# Crystals that contain gallium: screening by effective electron mass

The aim is to identify, among 11 crystals that contain gallium, a crystal with an effective electron mass within 0.010 mₑ of 0.294 mₑ. The effective electron mass is obtained with PBEsol+D3(BJ) in GPAW for a single candidate at a time. All structures used here were first relaxed with PBEsol. The table below gives, for each candidate, the minimum direct gap obtained in earlier calculations.

```
candidate	minimum direct gap (eV)
AlGa2As3 (P3m1)	0.664
AlGa3O6 (Cm)	2.714
Ga8SbAs6P (Pmm2)	0.368
Ga5InAs3P3 (Cm)	0.693
AlGa2SbAs2 (Imm2)	0.433
AlGaInAs3 (Imm2)	0.474
GaIn4P5 (Imm2)	0.706
GaCuO2 (P6_3/mmc)	1.666
Ga6SbAsP4 (Cm)	0.796
AlGaIn2S6 (P-6m2)	0.380
AlGaInN3 (Imm2)	1.187
```

Within crystals that contain gallium, earlier calculations show that a larger effective electron mass mostly accompanies a larger minimum direct gap. Candidates are chosen with this in mind. AlGaIn2S6 is calculated first and gives 0.089 mₑ. As the result falls short of the target, the next candidate should have a larger minimum direct gap. GaCuO2, with 1.666 eV, gives 0.465 mₑ. The last two results, joined by a straight line, suggest a minimum direct gap of about 1.081 eV. Among the candidates not yet calculated, AlGaInN3 (1.187 eV) is closest. It gives 0.153 mₑ. The search ends without a match. From the results so far and the rule that guided the search, the wanted crystal should have a minimum direct gap between 1.187 eV and 1.666 eV. None of the untried candidates falls in that range. The closest result was that of AlGaInN3, at 0.153 mₑ.